A search among crystals that contain tin for a prescribed mean nearest-neighbour distance

Calculations with SevenNet-l3i5, performed in SevenNet 0.13.0 for one candidate at a time, are used to find which of 14 crystals that contain tin has a mean nearest-neighbour distance of 2.222 Å to within 0.030 Å.

As a basis for the selection, the table lists the previously known mean atomic mass of each candidate.

```
candidate,structure,mean atomic mass (u)
Sr4Li4Al3Sn,P3m1,48
Ba3HfSn2O9,P4/mmm,65
CaSn2O5,C2/c,45
Mg2Sn2SeS3,Cm,58
HfSn3O8,Pmmm,55
Sr3Nb2SnO9,P-3m1,47
Sr6GeSnO2,Pmma,75
SnF2,rutile,52
Ge7Sn,Amm2,78
Al2CdSnO6,P-6m2,38
Si5Ge3Sn4,Cm,69
Au3PtSn2Bi2,P3m1,180
Sr3Ti2SnO9,P4/mmm,41
Ge3SnTe2Se2,Pm,94
```

In earlier results for crystals that contain tin, the crystals with a higher mean atomic mass mostly also have a larger mean nearest-neighbour distance. The search makes use of this.

The search begins with SnF2, which gives 2.384 Å. As the result exceeds the target, the next candidate should have a lower mean atomic mass. Sr3Ti2SnO9, at 41 u, is chosen and yields 2.141 Å. A linear estimate from the two latest results gives a mean atomic mass of approximately 45 u. Of the candidates not yet calculated, CaSn2O5 lies nearest at 45 u, and it yields 2.030 Å. With CaSn2O5, the result moves in the opposite direction to that suggested by the rule of thumb. The mean atomic mass is clearly not all that counts, and the search continues with the remaining candidates. Since the result is too low, the search moves to a higher mean atomic mass. The candidate Sr4Li4Al3Sn, whose mean atomic mass is 48 u, gives 3.114 Å. Since the result is too high, the search moves to a lower mean atomic mass. The candidate Sr3Nb2SnO9, whose mean atomic mass is 47 u, gives 2.207 Å. The search among the crystals is therefore complete, with this crystal meeting the target of 2.222 Å.